**Finding the pressure that gives CdTe (wurtzite) the wanted density**

We look for the pressure that brings the density of CdTe (wurtzite) to 5.93 g/cm³, to within 0.01 g/cm³, calculating with vdW-DF-cx in SIESTA 5.4.2. The settings available for the runs were 0, 0.5, 1, 1.5 and 2 GPa, and no others.

We start at 0 GPa, which gives 5.80 g/cm³.

The value so far is too low. Since pressure raises the density, the next setting should lie on the side that corrects this, so we try 0.5 GPa, which gives 5.87 g/cm³.

A linear estimate from the last two runs puts the target near 0.93 GPa, so we run at 1 GPa, the closest setting available, and get 5.93 g/cm³.

Since the result now agrees with the target within the tolerance, no further runs are needed.